For InCuSn (P4mm), the pressure is varied until the density comes within 0.020 g/cm³ of 8.068 g/cm³. All runs use PBEsol in SIESTA. Runs are available only at 0, 1, 2 and 4 GPa.

At 1 GPa, the first result is 8.181 g/cm³. So far the result is too high. Since pressure raises the density, the search moves to 0 GPa. The value there is 8.065 g/cm³. The result meets the target within the tolerance. No further runs are needed. Interpolation between the runs puts an exact value of 8.068 g/cm³ at about 0.03 GPa.